We want to find the biaxial strain in its plane at which Ga2In4Se5S (single layer) has a band gap of 1.4 eV, give or take 0.1 eV. To do so, we run calculations with PBEsol in VASP 6.6.1. The calculations can only be carried out at a fixed set of settings, namely -1.5, -0.75, 0, +0.75 and +1.5 %.

The search opens at 0 %, with a result of 1.7 eV. Since the result lies above the target and one run says nothing about the trend, a second run follows at +1.5 %. The result is 1.4 eV. That result lies within the tolerance, and the search ends here, after two runs.